**Finding the biaxial strain in the (001) plane that gives MnAl2FeSn2 (P-4m2) the wanted mean nearest-neighbour distance**

The question here is which biaxial strain in the (001) plane gives MnAl2FeSn2 (P-4m2) a mean nearest-neighbour distance of 2.5910 Å, within 0.0006 Å, and we settled it with MACE-MPA-0 calculations in MACE. The available runs are restricted to -3.6, -2.4, -1.2 and 0 %, and intermediate settings were not computed.

A first calculation at 0 % yields 2.6030 Å. Given that stretching a crystal usually moves its atoms apart, a value that is too high points toward -1.2 %, and the run there gave 2.5969 Å. From a straight line through the two latest points, the target should lie at about -2.4 %. The closest setting, -2.4 %, gives 2.5924 Å. The last step helped but did not go far enough, so -3.6 %, further along, came next and gave 2.5909 Å. This is within the tolerance, which ends the search after four runs.